Goal: find which of 10 crystals that contain cadmium has a formation energy of -0.88 eV/atom, within 0.03 eV/atom. We calculate the formation energy one candidate at a time with PET-MAD-S 1.6 in UPET 0.3.1. Earlier calculations give the mean nearest-neighbour distance for each candidate, listed in the table below.

```
candidate     structure  mean nearest-neighbour distance (Å)
BeCdF4             Cmmm                                1.806
Cd4Se3S              Cm                                2.603
InCd2SbS4Br2         Cm                                2.590
Cd3Hg5S8           P3m1                                2.558
La2CdPd2         P4/mbm                                2.959
CdZnS2              R3m                                2.385
CdBi2            I4_122                                3.002
MgCdSe2          P6_3mc                                2.598
CdSnTeSe           P3m1                                2.789
BaSrCd4P4          C2/m                                2.753
```

For crystals that contain cadmium, earlier results link a larger mean nearest-neighbour distance to a higher formation energy in most cases. That guides which candidate comes next. Starting candidate Cd4Se3S. Result: -0.78 eV/atom. The result lies above the target. Next is Cd3Hg5S8, whose mean nearest-neighbour distance is smaller (2.558 Å), and it yields -0.45 eV/atom. Cd3Hg5S8 goes the wrong way despite its mean nearest-neighbour distance. The mean nearest-neighbour distance alone does not decide the outcome, and the search goes on. We need a lower value and turn to CdZnS2, with a smaller mean nearest-neighbour distance of 2.385 Å. It returns -0.89 eV/atom. The result meets the target of -0.88 eV/atom, so this crystal is the answer.